The aim here is to find the pressure at which TiSi2 (Fddd) has a lattice parameter a of 4.81 Å, give or take 0.01 Å, using calculations with SevenNet-l3i5 in SevenNet 0.13.0. Only certain settings are open to the calculations here, namely 0, 3, 6 and 9 GPa.

Starting at 9 GPa, we obtain 4.72 Å.

So far the value is too low. Since pressure usually shortens the lattice parameters, the next setting to try is 3 GPa, which gives 4.77 Å.

Drawing a straight line through the two most recent results puts the target near −1.8 GPa. We run at 0 GPa, the closest setting on offer, and get 4.81 Å.

That lies within the tolerance, and no further runs are needed.